At what pressure does Zr2AuBiO6 (P4/mmm) get a lattice parameter c of 8.278 Å, within 0.002 Å? Calculations with LDA in SIESTA answer that. Keep in mind that calculations could only be done for 0, 1.5, 3 and 6 GPa.

I began at 0 GPa and got 8.324 Å.

The value so far is too high. Since pressure usually shortens the lattice parameters, the next setting to try is 1.5 GPa, which gave 8.311 Å.

Based on a straight line through the previous two runs, about 5.3 GPa should do it. Running at 6 GPa, the nearest option, gives 8.278 Å.

That matches 8.278 Å within tolerance, so the search is done.